# The biaxial strain in the (0001) plane at which GaInSb2 (R3m) reaches the wanted density

You wanted to know what biaxial strain in the (0001) plane brings the density of GaInSb2 (R3m) to 5.693 g/cm³, give or take 0.020 g/cm³. I ran LDA calculations in CP2K to find out. We can run at -2, -1, 0, +1 and +2 %, but not at anything in between or beyond those.

At 0 %, the starting point, the result was 5.775 g/cm³. So far the value had come out too high. As stretching a crystal usually lowers its density, the sensible next step was +2 %, and that run gave 5.614 g/cm³. A straight line through the last two runs reaches the target at about +1.0 %. The nearest available setting is +1 %, which gave 5.695 g/cm³. That falls within the tolerance, so no further runs were needed.